Calculations with PBE0@PBE, performed in GPAW for one candidate at a time, are used to find which of 13 sheets that contain chlorine has an ionisation energy of 7.27 eV to within 0.09 eV. The calculations were performed on structures that had been relaxed with PBE+D3(BJ) beforehand.

The band gap of each candidate is known from earlier calculations and is listed below.

| candidate | form | band gap (eV) |
|---|---|---|
| NbS2Cl2 | single layer | 3.276 |
| AlCl3 | 3 layers | 7.480 |
| HfNCl | single layer | 4.042 |
| MgCdCl4 | single layer | 6.495 |
| ZnCdCl4 | 3 layers | 5.955 |
| LiBiBr2Cl2 | single layer | 4.598 |
| MgZnCl4 | 2 layers | 6.789 |
| AlGaCl6 | 2 layers | 6.026 |
| MgCl2 | 4 layers | 7.832 |
| LiBiCl4 | single layer | 4.570 |
| CdBiClO2 | 2 layers | 4.819 |
| GaTeCl | 2 layers | 3.671 |
| CdCl2 | single layer | 6.027 |

For sheets that contain chlorine, earlier results indicate that the ionisation energy is mostly higher where the band gap is larger. This trend is used to choose the next candidate.

The search begins with CdCl2, which gives 9.35 eV.

As the result exceeds the target, the next candidate should have a smaller band gap. NbS2Cl2, at 3.276 eV, is chosen and yields 6.38 eV.

A linear estimate from the two latest results gives a band gap of approximately 4.100 eV. Of the candidates not yet calculated, HfNCl lies nearest at 4.042 eV, and it yields 7.19 eV.

The search among the crystals is therefore complete, with this crystal meeting the target of 7.27 eV.